This example searches among 12 crystals that contain lithium. The goal is a mean nearest-neighbour distance of 2.19 Å, within 0.01 Å. Each run calculates one candidate with SevenNet-0+D3(BJ) in SevenNet.

The table lists the known mean atomic mass of each candidate.

\begin{tabular}{lrr}
\hline
candidate & structure & mean atomic mass (u) \\
\hline
RbLiBi2O6 & R32 & 61 \\
LiAlF4 & Cmmm & 18 \\
Li6PBrO5 & F-43m & 18 \\
NaLiBi2O6 & R32 & 54 \\
KLiBi2O6 & R32 & 56 \\
Li2SiGeO5 & Cc & 22 \\
Li2ZrWO6 & R3 & 38 \\
BaLiGaF6 & P-31c & 36 \\
LiAsO2 & P3m1 & 28 \\
Li6PClO5 & F-43m & 14 \\
KLiBi2O6 & R3 & 56 \\
KLiNb2O6 & R3 & 33 \\
\hline
\end{tabular}

For crystals that contain lithium, earlier results link the two properties: a higher mean atomic mass mostly comes with a larger mean nearest-neighbour distance. This tells us which candidate to try.

For Li2SiGeO5, the first candidate, we get 1.72 Å.

We are too low. A crystal with a higher mean atomic mass should help. RbLiBi2O6 has 61 u and gives 2.19 Å.

This crystal meets the target of 2.19 Å. We stop after two runs.